# Screening potassium vacancies for a wanted value of the defect formation energy

Which of 11 potassium vacancies has a defect formation energy of 2.53 eV, within 0.10 eV? The defect formation energy is calculated for one candidate at a time with MACE-MPA-0 in MACE.

The table below summarises the outward shift of the neighbours for each candidate, taken from earlier calculations.

| candidate | crystal structure | defect | mean outward shift of neighbours (Å) |
|---|---|---|---|
| CsKBr2 | R-3m | K vacancy, cell of 27 atoms | 0.3 |
| KSnAs | P6_3mc | K vacancy, cell of 23 atoms | 0.0 |
| KNbO3 | R3m | K vacancy, cell of 34 atoms | 0.0 |
| K3BrCl2 | P-6m2 | K vacancy (next to 6 Cl), cell of 23 atoms | 0.2 |
| KHgSb | P6_3/mmc | K vacancy, cell of 23 atoms | 0.0 |
| K2NbSbO6 | Pmm2 | K vacancy, cell of 39 atoms | 0.0 |
| KAgGeF6 | F-43m | K vacancy, cell of 35 atoms | 0.2 |
| K4ZnP2 | R-3m | K vacancy (10-fold site), cell of 27 atoms | -0.1 |
| KPd2O3 | R-3m | K vacancy, cell of 23 atoms | 0.1 |
| KFe2As2 | I4/mmm | K vacancy, cell of 24 atoms | 0.0 |
| KNb2CuO6 | R32 | K vacancy, cell of 39 atoms | -0.1 |

A guide for the search comes from earlier results for potassium vacancies. Within this group, a larger outward shift of the neighbours mostly goes with a higher defect formation energy. The first candidate is the K vacancy in KHgSb, with a defect formation energy of 1.54 eV. The result lies below the target, which points to a larger outward shift of the neighbours. The next candidate is the K vacancy in K3BrCl2, with 0.2 Å, and it gives 3.77 eV. A straight line through the last two results puts the target at an outward shift of the neighbours of about 0.1 Å. Of the remaining candidates, the K vacancy in KPd2O3 comes nearest (0.1 Å), and it gives 2.55 eV. The result matches the target of 2.53 eV within the tolerance, and this crystal is the one sought. The search ends after three runs.